I want to find the pressure at which SrZrTi2O6 (P4/mmm) has a volume per atom of 10.95 Å³, to within 0.03 Å³. The runs use PBEsol in VASP. Runs are possible only at the following settings: 0, 4, 8 and 12 GPa.

The run at 0 GPa comes out at 11.39 Å³. The value so far is too high. Since pressure lowers the volume per atom, the next run moves to 8 GPa, which gives 10.97 Å³. The result is within the tolerance, so no further runs are needed. The search took two runs in total.